Search for the biaxial strain in the (0001) plane that gives La4Y2O9 (R3) a target effective electron mass

At which biaxial strain in the (0001) plane does La4Y2O9 (R3) have an effective electron mass of 1.202 mₑ? A deviation of up to 0.004 mₑ is accepted. The search uses PBE calculations run in VASP 6.6.1. The calculations used structures relaxed earlier with PBEsol. The set of accessible settings is limited to -1, -0.5, 0, +0.5 and +1 %.

A first run at 0 % gives 1.152 mₑ. The value falls short of the target. One result does not fix the direction. A second run at -0.5 % yields 1.175 mₑ. By a straight line through the last two points, the target lies near -1.09 %. -1 % is the nearest setting available. It yields 1.203 mₑ. This value is within the tolerance around the target of 1.202 mₑ. The search is complete after three runs.